The goal is the biaxial strain in the (0001) plane that brings the band gap of WMoS4 (P-3m1) to 2.001 eV, with a tolerance of 0.008 eV. The runs use PBE0@PBE in GPAW. Before these calculations, we relax all crystal structures with PBE+D3(BJ). The available runs cover -3, -2, -1 and 0 % and no other settings.

The search begins at -1 %, with a result of 1.956 eV. The value lies below the target. A single run gives no direction, so we try -3 % next and obtain 2.021 eV. A straight line through the two latest results meets the target near -2.4 %, so the next run uses -2 % and returns 1.983 eV. The search ends without a match. -3 % and -2 % are adjacent settings whose results enclose the target of 2.001 eV, but neither lies within the tolerance. The best result comes from -2 %, which gives 1.983 eV. Interpolating linearly, the target corresponds to about -2.5 %.